Task: find the pressure at which the lattice parameter c of Sr2PtTeO6 (I4/m) reaches 8.2997 Å, within 0.0040 Å. Calculations use PET-MAD-S 1.6 in UPET. Calculations are restricted to the settings 0, 2, 4 and 6 GPa.

At 0 GPa, the first calculation yields 8.3246 Å.

The result so far is too high, and pressure usually shortens the lattice parameters. On that basis the search continues with 2 GPa, which returns 8.2970 Å.

2 GPa gives 8.2970 Å, which is within tolerance. The search is complete after two runs.